We screened 14 crystals of four elements for a longitudinal speed of sound of 8.714 km/s, within 0.200 km/s, by calculating one candidate at a time with PET-MAD-S 1.6 in UPET.

Earlier calculations had provided the volume per atom for every candidate, as summarised in the following table.

| candidate | volume per atom (Å³) |
|---|---|
| GaIn5SbAs5 (P3m1) | 28.521 |
| Ga2InSb2As (Cm) | 28.591 |
| Al2Ga3InN6 (Cm) | 11.695 |
| InCuSeS (P-4) | 22.824 |
| Zr2Ti2CN3 (R-3m) | 11.057 |
| Cd4HgTe4S (Imm2) | 33.147 |
| Al8Sb3As2P3 (P3m1) | 24.323 |
| Al2In2BiAs3 (Pm) | 27.765 |
| Al4GaInN6 (Cm) | 11.382 |
| Zn2BeSeS2 (Imm2) | 18.680 |
| Mg2GeSnP4 (I-4) | 23.663 |
| CdHgTeS (P3m1) | 30.294 |
| Hf3TaSiC (Aem2) | 15.989 |
| ZnCd3Te2Se2 (Cmm2) | 30.243 |

The selection relied on a trend observed earlier for crystals of four elements: where the volume per atom was larger, the longitudinal speed of sound was mostly lower.

First, 3.458 km/s was obtained for ZnCd3Te2Se2. The result fell short of the target, so a candidate with a smaller volume per atom was calculated next. For Zr2Ti2CN3, with 11.057 Å³, the result was 8.640 km/s. The result met the target of 8.714 km/s within the tolerance, and this crystal was taken as the one sought.